## Adjustment of the biaxial strain in the (010) plane to reach a chosen strain normal to the plane for TiO2 (Pbcn)

For TiO2 (Pbcn), we look for the biaxial strain in the (010) plane giving a strain normal to the plane of −1.12 %, accepting results within 0.30 %. The calculations use Buckingham in LAMMPS. The permitted settings are fixed at -3, -1.5, +1.5 and +3 %, and no other values can be requested.

Starting at −1.5 % gives a value of 1.42 %. At this point the result is too high. It is known that a crystal that is stretched in a plane usually gets thinner across it, so the search moves to +1.5 %, obtaining −1.28 %. This meets the target of −1.12 % within the tolerance, which concludes the search. Between the runs made, the value of −1.12 % itself would be reached at approximately +1.32 %.